The goal was to find, among 8 crystals of space group Cmce, a crystal with a density of 9.223 g/cm³, give or take 0.300 g/cm³. Candidates were calculated one by one with r2SCAN in the unnamed plane-wave code.

For each candidate, the mean atomic mass was known beforehand:

| candidate | mean atomic mass (u) |
|---|---|
| Ge | 73 |
| W | 184 |
| Ba | 137 |
| Pb | 207 |
| Tl | 204 |
| Cl | 35 |
| In | 115 |
| Ru | 101 |

The choice of candidates drew on a pattern seen earlier in crystals of space group Cmce: where the mean atomic mass was higher, the density was mostly higher as well. The calculation for Ba, the first candidate, gave 3.330 g/cm³. Since the value was below the target, Pb was tried next, with a higher mean atomic mass of 207 u. The result was 9.402 g/cm³. That was close enough to 9.223 g/cm³, so this crystal was the one the search had been looking for. It took two runs.